Goal: the biaxial strain in the (0001) plane at which the density of Hf4Al3 (P6/mmm) reaches 9.657 g/cm³, within 0.030 g/cm³. Calculations with r2SCAN in GPAW 26.7.0 answer this. Only the settings 0, +1.5, +3 and +4.5 % are available for runs.

At 0 %, the first run gives 9.879 g/cm³. So far the result is too high, and stretching a crystal usually lowers its density. The search therefore moves to +3 %, giving 9.460 g/cm³. The last two runs, joined by a straight line, point to about +1.6 %. The nearest setting available is +1.5 %, which gives 9.669 g/cm³. The target, 9.657 g/cm³, is met within tolerance. Search complete.